Crystals that contain hafnium: screening by volume per atom

The aim is to find, among 11 crystals that contain hafnium, one with a volume per atom of 10.68 Å³ (tolerance 0.20 Å³). Candidates are calculated one by one using SevenNet-l3i5 in SevenNet. The candidates and their previously known mean atomic mass are listed here.

| candidate | structure | mean atomic mass (u) |
|---|---|---|
| HfTiN | Cmmm | 80.1 |
| HfSi2SnO8 | Cmmm | 40.1 |
| SrCaHf2O6 | Imm2 | 58.1 |
| HfZn2SiO6 | R3 | 43.3 |
| HfNbAlC | P3m1 | 77.6 |
| SrHfAl2O6 | P4/mmm | 41.6 |
| ZrHf3N4 | Pm-3m | 85.3 |
| KHf2FeO6 | Amm2 | 54.8 |
| HfRuSn2O6 | Fm-3m | 61.3 |
| Hf3SiGe2N8 | C2/m | 58.6 |
| ZrHf3Si8 | Cm | 70.9 |

Among crystals that contain hafnium, a higher mean atomic mass has mostly gone with a larger volume per atom in earlier results. The search used this as a guide. A first calculation for HfTiN returns 14.02 Å³. To bring the value down, a candidate with a lower mean atomic mass is needed. KHf2FeO6, whose mean atomic mass is 54.8 u, gives 14.03 Å³. The result for KHf2FeO6 moved away from the target, against the rule of thumb, so mean atomic mass does not decide the matter on its own. The search continues. As the result exceeds the target, the next candidate has a lower mean atomic mass. HfSi2SnO8 (40.1 u) yields 10.26 Å³. Draw a straight line through the last two results. It reaches the target near a mean atomic mass of 41.7 u. The closest remaining candidate is SrHfAl2O6 (41.6 u), and it gives 10.20 Å³. Contrary to the rule of thumb, SrHfAl2O6 ended up further from the target. Evidently mean atomic mass is not all that counts. The search goes on. As the result falls short of the target, the next candidate has a higher mean atomic mass. HfZn2SiO6 (43.3 u) yields 10.54 Å³. That matches 10.68 Å³ closely enough, so the search stops after five runs.